### Searching among films that contain gallium for a wanted ionisation energy

My aim was to find a crystal among 11 films that contain gallium with an ionisation energy of 6.0 eV, allowing a deviation of 0.1 eV. Each candidate was calculated separately with PBEsol in GPAW. The table below lists the band gap of each candidate, taken from earlier calculations.

| candidate | crystal structure | film | band gap (eV) |
|---|---|---|---|
| Al4GaAs5(100) | Imm2 | 4.0 Å | 1.8 |
| BaGa2As2(010) | P2_1/c | 14.8 Å | 0.9 |
| GaAlSb2(11-20) | R3m | 8.7 Å | 0.6 |
| GaInTl2Se4(110) | P2/m | 17.0 Å | 0.2 |
| GaAlAs2(010) | Pmc2_1 | 6.9 Å | 1.3 |
| AlGa4As5(11-20) | R3m | 8.1 Å | 0.9 |
| AlGaInP3(11-20) | P3m1 | 5.9 Å | 0.5 |
| Ga3In2As5(100) | C2 | 13.9 Å | 0.8 |
| Al4GaSb5(010) | Imm2 | 10.9 Å | 0.4 |
| LiGaSeS(100) | Pmn2_1 | 7.8 Å | 2.1 |
| GaInAs2(11-20) | P3m1 | 4.1 Å | 1.7 |

I chose the next candidate based on earlier results for films that contain gallium, where a larger band gap usually comes with a higher ionisation energy.

For BaGa2As2(010), the first candidate, I got an ionisation energy of 3.5 eV. Because the result was too low, I looked for a larger band gap and chose LiGaSeS(100) at 2.1 eV. I got 6.0 eV. This crystal is the one I was looking for, so the search ended there.